**Setting the strain along [1-100] under uniaxial stress to match a wanted mean nearest-neighbour distance for PtTeSe (P3m1)**

We want to find the strain along [1-100] under uniaxial stress at which PtTeSe (P3m1) has a mean nearest-neighbour distance of 2.6058 Å, give or take 0.0020 Å. The runs use PBE+D3(BJ) in VASP. You can choose from -1, 0, +1 and +2 %. Other settings cannot be run.

The first run, at 0 %, gives 2.6103 Å. The current result is too high. It is known that stretching a crystal usually moves its atoms apart, so the search continues with -1 %. This gives 2.6017 Å. Between -1 % and 0 %, two adjacent settings, the result crosses 2.6058 Å, but neither lands within the tolerance. The nearest result is 2.6017 Å, from -1 %. Interpolating linearly between them gives an estimate of about -0.5 %.